**Strain along [1-100] under uniaxial stress needed to reach a target volume per atom in Zn3CdS4 (P3m1)**

The task is to find the strain along [1-100] under uniaxial stress at which Zn3CdS4 (P3m1) has a volume per atom of 20.393 Å³, to within 0.020 Å³. The calculations use PBEsol in the unnamed plane-wave code. For this question, results exist at -2.4, -1.2, 0, +1.2 and +2.4 % only.

The first run, at 0 %, gives 20.493 Å³. The value so far is too high. Since stretching a crystal usually gives it more volume, the next setting to try is −2.4 %, which gives 20.304 Å³. A straight line through the last two runs reaches the target at about −1.3 %. The nearest available setting is −1.2 %, which gives 20.398 Å³. This meets the target within the tolerance, and the search stops after three runs.